For CoSi2 (fluorite), a minimum optical phonon frequency of 319.8 cm⁻¹ is wanted, with a tolerance of 1.0 cm⁻¹. The shear strain between [110] and [001] is changed from run to run, and the minimum optical phonon frequency is calculated each time with r2SCAN in the unnamed plane-wave code. The choice of settings is limited, since a run can be set up only at 0, +2.25, +4.5 and +6.75 %.

First, the calculation is run at +4.5 %, giving 327.0 cm⁻¹. Here the result lies too high. To find out which way to go, a second run is needed, and it is made at +2.25 %. A value of 333.4 cm⁻¹ is obtained.

A linear estimate from the last two runs puts the target at about +7.0 %. Since the nearest setting that can be used is +6.75 %, the next run is made there. It gives 320.1 cm⁻¹. The difference from the target, 319.8 cm⁻¹, is now within the tolerance, so the search can be ended.